# Finding the strain along [001] under uniaxial stress at which HfPtSi (half-Heusler) reaches a chosen band gap

In this example we ask at which strain along [001] under uniaxial stress the band gap of HfPtSi (half-Heusler) reaches 1.432 eV, within 0.009 eV. We answer the question with calculations using HSE06@PBE in GPAW. These calculations start from crystal structures that had been relaxed with PBE. Only the settings 0, +1, +2 and +3 % are available for the calculations.

At 0 %, the calculated value is 1.497 eV. Since the first run sat at the edge of the available settings and its value was too high, the remaining settings all lie on one side. Of these, +1 % is tried next and gives 1.453 eV. The last step went in the right direction but not far enough, so we go further, to +3 %. This gives 1.362 eV. Since the results at +1 % and +3 % enclose the target, the next run is at +2 %, between the two. The result is 1.407 eV. At this stage we have tried the neighbouring settings +1 % and +2 %. The target of 1.432 eV lies between their results, but neither falls within the tolerance, so the search stops here. The nearest result belongs to +1 % and equals 1.453 eV. A linear estimate places the target at roughly +1.5 %.